Finding a suitable formation energy among crystals that contain chlorine

This example shows how to search 8 crystals that contain chlorine for a formation energy of -2.379 eV/atom, to within 0.050 eV/atom, by calculating the formation energy of one candidate at a time with PBE+D3 in SIESTA.

Here is the volume per atom of each candidate, as found in earlier calculations.

| candidate | volume per atom (Å³) |
|---|---|
| Ag2BrCl (P4/nmm) | 22.647 |
| CsClO3 (R3m) | 19.170 |
| MgCl2 (CdI2 type) | 22.678 |
| KLiICl (R3m) | 29.603 |
| Rb4Cl3F (Pm-3m) | 34.501 |
| Cs2CdSnBr5Cl (Amm2) | 35.626 |
| Na6CdCl8 (Fm-3m) | 23.840 |
| Cs2BaSnBr5Cl (Amm2) | 41.793 |

For crystals that contain chlorine, earlier results suggest that the formation energy is mostly lower where the volume per atom is larger. This is our guide in choosing the next candidate.

1. We start with KLiICl, whose formation energy comes out as -1.843 eV/atom.
2. Too high. Following the rule of thumb, we move to a larger volume per atom and try Rb4Cl3F (34.501 Å³), which gives -2.402 eV/atom.

The result is near enough to -2.379 eV/atom, and this crystal is the one we wanted.